This search looks for the share of Al replaced by Ga that gives AlN (zinc blende) a mean nearest-neighbour distance of 1.947 Å, within 0.008 Å. All runs use PBE in VASP. Calculations can be done for 0, 25, 50, 75 and 100 % and for no other settings.

Starting point: 100 %. Result: 1.970 Å.

An extreme setting was used for the first run. The value it gave was too high. The search can only move one way from there. 75 % came next. It gave 1.931 Å.

The target 1.947 Å lies between the results for 75 % and 100 %. These two are neighbours among the available settings. Both results are outside the tolerance. The closest is 75 %, at 1.931 Å. Linear interpolation puts the target at about 85 %.